### The strain along [1-100] under uniaxial stress that brings Ba2LaTaO6 (R-3) to the wanted volume per atom

You want to know what strain along [1-100] under uniaxial stress brings the volume per atom of Ba2LaTaO6 (R-3) to 16.29 Å³, give or take 0.01 Å³. I find out with r2SCAN-L in VASP. I can run the calculations at 0, +0.8, +1.6 and +2.4 % and at no other settings.

The first result, at 0 %, is 16.19 Å³. At this point the result is too low, and stretching a crystal usually gives it more volume. That points to +0.8 %, and the run there gives 16.20 Å³.

The last step goes the right way but not far enough, so I move on to +1.6 %. It gives 16.24 Å³. Drawing a straight line through the last two results, I expect the target near +2.60 %. I run the nearest available setting, +2.4 %, and get 16.28 Å³. This lies within the tolerance, so I stop the search.